Which of 9 crystals that contain niobium has a band gap of 5.231 eV, to within 0.200 eV? The band gap is calculated for one candidate after another with HSEsol in the unnamed code. The crystal structures used here had been relaxed beforehand with r2SCAN.

Known values of mean atomic mass for the candidates are collected below.

```
candidate   structure  mean atomic mass (u)
YScNb2O8           P2                 37.31
Ba3Nb2ZnO9      P-3m1                 53.81
Ba3SrNb2O9      P-3m1                 55.29
NbRu3Si2       P4/mmm                 75.38
Ba3Nb2MnO9      P-3m1                 53.12
TaNb3P4          Pmm2                 72.95
TaNbN2         Cmc2_1                 75.47
TaNb3P3N           Pm                 70.82
LiNbO3           C2/c                 29.57
```

For crystals that contain niobium, earlier results indicate that band gap mostly falls where mean atomic mass is higher. The search uses this to pick candidates.

The search begins with TaNb3P4, which gives 0.000 eV. The value lies below the target. A candidate with a lower mean atomic mass is needed. YScNb2O8, at 37.31 u, gives 5.123 eV. The search is complete after two runs, since this crystal meets the target.